Here there are 11 crystals of two elements, and the goal is the one whose elastic constant C33 comes to 182.47 GPa, within 20.00 GPa. Each candidate is calculated separately with LDA, using CP2K. From earlier calculations we already know the volume per atom of each candidate, which is listed here:

| candidate | structure | volume per atom (Å³) |
|---|---|---|
| BP | P-6m2 | 15.5 |
| MnSi2 | I4/mcm | 12.0 |
| Ni2Sn | P6_3/mmc | 13.0 |
| NiSe | rock salt | 14.3 |
| CdO | wurtzite | 15.8 |
| SiC3 | P-4m2 | 7.7 |
| VSi2 | P6_222 | 12.2 |
| SnO | P4/nmm | 16.7 |
| InSe | P6_3/mmc | 28.4 |
| Si3Ge | P3m1 | 20.0 |
| Ge7C | R3 | 17.6 |

For crystals of two elements, earlier results show that the volume per atom and the elastic constant C33 mostly move in opposite directions, with a larger volume per atom going along with a lower elastic constant C33, and that guides the search.

1. Beginning with SnO, we get an elastic constant C33 of 47.09 GPa.
2. We're below the target, so we pick Ni2Sn, whose volume per atom of 13.0 Å³ is smaller. That gives 331.56 GPa.
3. The result is too high, so a crystal with a larger volume per atom comes next: BP, with a volume per atom of 15.5 Å³. It gives 25.97 GPa.
4. Drawing a straight line through the last two points, the target should sit near a volume per atom of 14.2 Å³. The closest remaining candidate is NiSe, at 14.3 Å³, which gives 171.33 GPa.

That settles it: this crystal is the one we were looking for.